## Selecting from crystals that contain silicon by linear thermal expansion coefficient at 300 K

Which of 11 crystals that contain silicon reaches a linear thermal expansion coefficient at 300 K of 8.25 ×10⁻⁶/K, within 0.30 ×10⁻⁶/K? Each candidate is calculated in turn with PET-OMAD-S in UPET 0.3.1. The formation energy of each candidate, known from earlier calculations, is listed below.

| candidate | structure | formation energy (eV/atom) |
|---|---|---|
| SiSn | zinc blende | 0.1398 |
| HfPtSi | half-Heusler | -1.0457 |
| LaSi | Pnma | -0.7782 |
| CaSi2 | R-3m | -0.4264 |
| HfSiSe | P4/nmm | -1.0871 |
| NbSiC2 | P-4m2 | 0.0654 |
| ZrSi | Pnma | -1.0304 |
| TaSi2 | P6_222 | -0.5817 |
| TiSi2 | Cmcm | -0.6700 |
| OsSi | CsCl type | -0.4074 |
| CaSi | Cmcm | -0.5919 |

In crystals that contain silicon, as earlier results show, the linear thermal expansion coefficient at 300 K mostly falls as the formation energy rises, being smaller where the formation energy is higher, and the choice follows this.

Starting with CaSi, the result is 13.48 ×10⁻⁶/K. Too high. Moving to a higher formation energy, the next candidate is SiSn (0.1398 eV/atom), which gives 5.03 ×10⁻⁶/K. The result is too low, which points to a lower formation energy. The next candidate is therefore CaSi2, with a formation energy of -0.4264 eV/atom, and it gives 9.15 ×10⁻⁶/K. Drawn through the last two results, a straight line meets the target at a formation energy of about -0.3027 eV/atom. Nearest among those left is OsSi, at -0.4074 eV/atom. It yields 8.12 ×10⁻⁶/K. With 8.12 ×10⁻⁶/K, OsSi meets the target of 8.25 ×10⁻⁶/K after four runs.